Search over 14 sheets that contain platinum. Target band gap: 1.99 eV within 0.08 eV. Each candidate is a separate r2SCAN calculation in VASP 6.6.1.

Known mean nearest-neighbour distances from earlier calculations, listed by candidate:

```
candidate	mean nearest-neighbour distance (Å)
Pt2SnSe6	2.533
PtMoTe3Se	2.626
Pt3Te4S2	2.527
Pt2SnSe4S2	2.469
Tl2Pt4Bi3Cl3	2.650
Pt2SnS6	2.408
Pt3Se4S2	2.442
PdPtTeSe2S	2.377
Nb2Pt2Te4SeS3	2.524
PtSn3Se6S2	2.546
Pt3Se2S4	2.417
PtO2	2.036
HfPtSe3S	2.515
Pt2SnTe6	2.719
```

Known trend for sheets that contain platinum: as mean nearest-neighbour distance rises, band gap mostly falls. The choice of candidates follows this.

1. HfPtSe3S is calculated first. It gives 0.78 eV.
2. The result is below the target. PdPtTeSe2S has a smaller mean nearest-neighbour distance (2.377 Å) and is tried next. It gives 1.53 eV.
3. That is too low. Next comes a crystal with a smaller mean nearest-neighbour distance: PtO2, at 2.036 Å. It gives 2.01 eV.

The target was 1.99 eV. This crystal meets it. No further candidates are needed.